**Screening crystals of space group Fd-3m for a given volume per atom**

The aim was to find, among 8 crystals of space group Fd-3m, a crystal whose volume per atom is 13.0 Å³ to within 0.9 Å³. Each candidate was calculated separately using r2SCAN in the unnamed plane-wave code.

Below, the candidates are listed with their mean atomic mass, known in advance.

| candidate | mean atomic mass (u) |
|---|---|
| Al3Te4 | 84.48 |
| Y2Ti2O7 | 35.05 |
| In3Te4 | 122.12 |
| Sn2As2O7 | 45.39 |
| Si3As4 | 54.85 |
| RbIn | 100.14 |
| Ga3Te4 | 102.80 |
| Lu2Zr2O7 | 58.58 |

The choice of the next candidate is guided by earlier results for crystals of space group Fd-3m, in which a higher mean atomic mass mostly coincided with a larger volume per atom.

Starting with Ga3Te4, the result is 28.8 Å³. Since the result is above the target, I chose a crystal with a lower mean atomic mass, namely Si3As4 (54.85 u), which gave 19.8 Å³. The value is too high. Moving to a lower mean atomic mass, the next candidate was Y2Ti2O7, with 35.05 u, and it gave 11.7 Å³. A linear estimate from the last two points places the target near a mean atomic mass of 38.23 u. The closest remaining candidate is Sn2As2O7, at 45.39 u, which yielded 12.2 Å³. The result agrees with 13.0 Å³, which identifies this crystal as the one sought.